### Selecting a crystal from crystals of space group Fddd by its density

Which of 12 crystals of space group Fddd has a density of 4.4 g/cm³, within 0.2 g/cm³? To answer this, the density was calculated one candidate at a time using PBE in VASP. The mean atomic mass of every candidate is already known and is listed in the table below.

| candidate | mean atomic mass (u) |
|---|---|
| Ba2AgSi3 | 78 |
| Rb2Pd3S4 | 69 |
| K2AgSbS4 | 55 |
| K2VAgS4 | 46 |
| ZrSn2 | 110 |
| HfSi2 | 78 |
| Na2TeO4 | 34 |
| NbSn2 | 110 |
| ZrGa2 | 77 |
| MgMn2O4 | 28 |
| Na2SeO4 | 27 |
| NbSi2 | 50 |

Earlier results for crystals of space group Fddd show that those with a higher mean atomic mass mostly also have a higher density, and this trend was used to guide the choice of candidates. The first calculation was done for NbSi2, and the result is 5.6 g/cm³. The result is too high, which points to a lower mean atomic mass. The next candidate is therefore MgMn2O4, with a mean atomic mass of 28 u, and it gives 4.2 g/cm³. That is within the tolerance, which identifies this crystal as the one being searched for.